Among 12 films that contain titanium, one with a density of states near the Fermi level of 0.74 states/eV per atom (tolerance 0.02 states/eV per atom) is sought. Each candidate is calculated in turn with PBE in VASP 6.6.1. Earlier calculations give the mean nearest-neighbour distance of each candidate:

| candidate | crystal structure | film | mean nearest-neighbour distance (Å) |
|---|---|---|---|
| TiSi2(010) | Fddd | 8.3 Å | 2.515 |
| Zr2TiN3(001) | I4/mmm | 20.3 Å | 2.181 |
| Ti2Sb(001) | I4/mmm | 7.4 Å | 2.773 |
| HfTiSi2(100) | – | 7 Å, Ti at the surface | 2.498 |
| Ti4NbN5(001) | Immm | 15.2 Å | 2.072 |
| Hf2TiN3(10-10) | P-3m1 | 10.9 Å | 2.112 |
| ZrTiN2(110) | P4/mmm | 6.7 Å | 2.153 |
| HfTiC2(10-10) | R-3m | 5.5 Å | 2.045 |
| TiTaNbC3(010) | Imm2 | 4.4 Å | 2.139 |
| TiSiGe(001) | C2/c | 4.4 Å | 2.529 |
| TiCuGe(100) | Cmcm | 3.8 Å | 2.556 |
| CaTiBePb2(100) | P4/nmm | 4.5 Å | 2.723 |

Earlier results for films that contain titanium show that those with a larger mean nearest-neighbour distance mostly have a higher density of states near the Fermi level. This guides the choice.

The first candidate is HfTiC2(10-10), with a density of states near the Fermi level of 0.66 states/eV per atom. Too low, hence TiTaNbC3(010), with mean nearest-neighbour distance 2.139 Å, which is larger. It gives 0.44 states/eV per atom. The rule of thumb fails for TiTaNbC3(010): its result is further from the target. Mean nearest-neighbour distance does not settle it, so the search continues. Since the value falls short of the target, we turn to a crystal with a larger mean nearest-neighbour distance, TiSiGe(001) (2.529 Å). Its result is 0.76 states/eV per atom. This is the crystal sought. The search took three runs.